At which biaxial strain in the (0001) plane does Ru (hcp) have a volume per atom of 13.66 Å³? A deviation of up to 0.03 Å³ is accepted. The search uses r2SCAN calculations run in the unnamed code. Only the settings 0, +1, +2 and +3 % are available for runs.

The first run is made at 0 %. It gives 13.49 Å³. The current value is too low. It is known that stretching a crystal usually gives it more volume. The next setting is chosen on that basis. The run uses +1 %. It gives 13.68 Å³. The target of 13.66 Å³ is met within the tolerance. The search stops here.